We want the strain along [0001] under uniaxial stress at which Ga2In3AsP4 (R3m) has a uniaxial stress of -0.6 GPa, give or take 0.1 GPa, and find it with SevenNet-0 in SevenNet 0.13.0. We can run calculations at -1.5, -0.75, +0.75 and +1.5 % and at no other settings.

Starting at -1.5 %, the result is -1.2 GPa.

As more stretching needs more tensile stress, and the result so far is too low, -0.75 % is tried next. It yields -0.6 GPa.

The target is reached at -0.75 %, with a value of -0.6 GPa. The search took two runs.